# Which biaxial strain in the (0001) plane gives Si12GeSn (R3m) the wanted strain normal to the plane

At what biaxial strain in the (0001) plane does the strain normal to the plane of Si12GeSn (R3m) come to -0.50 % within 0.07 %? I determined this with PBEsol calculations in VASP. The available runs cover -1.5, -0.75, +0.75 and +1.5 % and nothing in between.

The run at +1.5 % comes out at -0.69 %. At this point the value was too low, and it is known that a crystal that is stretched in a plane usually gets thinner across it. Following that, I tried -0.75 %, which gave 0.37 %.

A straight line through the last two runs reaches the target at about +1.10 %. The nearest setting available is +0.75 %, which gives -0.35 %. The search ends without a match. The target, -0.50 %, falls between the results for the neighbouring settings +0.75 % and +1.5 %, and neither of them is close enough. I list +0.75 % as the nearest, with -0.35 %. Interpolating linearly between the two, I would expect the target at about +1.08 %.

Below is the full set of runs mentioned above, from first to last.

```
strain (%),normal strain (%)
1.5,-0.69
-0.75,0.37
0.75,-0.35
```